To answer at which strain along [0001] under uniaxial stress the transverse strain of Li3N (P6/mmm) reaches 0.06 % within 0.01 %, runs with PET-MAD-S 1.6 in UPET 0.3.1 are carried out. Within this work, runs are possible at -1, -0.5, +0.5 and +1 % and at no other settings.

At -1 %, the first run yields 0.15 %. It is known that a crystal that is stretched in one direction usually shrinks across it. With the present value too high, the next run therefore uses -0.5 %, which yields 0.06 %. The tolerance is satisfied at this point, which concludes the search.